### Targeting a given density within crystals of three elements

Target: a density of 10.1 g/cm³ within 0.2 g/cm³, among 12 crystals of three elements. Each candidate was calculated individually with BLYP using VASP.

The candidates and their known values of mean atomic mass are given in the table below.

```
candidate,structure,mean atomic mass (u)
Zr3NbC4,Cmmm,51.83
Ti2CN,R3m,30.44
Ga4SbAs3,P-43m,78.18
ZrNbNi2,Pm,75.38
MgSnN2,P3m1,42.76
LaLuO3,Pnma,72.38
Ta3Nb2Ru3,R-3m,128.98
NbSiAs,P4/nmm,65.30
HfTiSi,P-62m,84.81
MgCdO2,Pm,42.18
Hf2AlN,R-3m,99.49
PbTiO3,cubic perovskite,60.61
```

The choice of candidates relied on earlier results for crystals of three elements, in which the density is mostly higher where the mean atomic mass is higher.

The search starts with ZrNbNi2, which gives 7.6 g/cm³.

Since the value falls short of the target, HfTiSi was taken next because of its higher mean atomic mass of 84.81 u. The result is 7.9 g/cm³.

This is below the target, so a crystal with a higher mean atomic mass was chosen next: Hf2AlN, whose mean atomic mass is 99.49 u. It gives 10.1 g/cm³.

This crystal is the one sought, and the search ends after three runs.